I want the pressure that brings the lattice parameter a of BiSe (rock salt) to 6.16 Å, within 0.01 Å, and I find it through PBE calculations in VASP 6.6.1. Calculations can be run at 0, 1, 2 and 3 GPa, but not at values in between or beyond these.

My first run is at 3 GPa and gives 6.06 Å. At this point the result was too low. It is known that pressure usually shortens the lattice parameters, so the next run used 1 GPa and gave 6.13 Å. A straight line through the last two runs reaches the target at about 0.1 GPa. The nearest available setting is 0 GPa, which gives 6.16 Å. This result is close enough to the target of 6.16 Å, and I end the search after three runs.